Suppose we need Ti2W2Si3Ge (Pmm2) with an in-plane stress of −5.9 GPa, within 0.5 GPa. Which biaxial strain in the (010) plane achieves this? Calculations with PET-OMat-S in UPET will tell. Calculations are available only at the following settings: -2, -1, +1 and +2 %.

To start, we try +2 %, which gives 3.7 GPa.

So far the result is too high. We know that more stretching needs more tensile stress. Following that, the next run uses +1 % and yields 2.2 GPa.

That step went the right way but not far enough, so the next run is at −1 %, further on. It gives −2.3 GPa.

Fitting a straight line to the last two results puts the target at roughly −2.6 %. Running at −2 %, the nearest setting, gives −5.9 GPa.

With −5.9 GPa at −2 %, the target is met. In total, four runs were needed.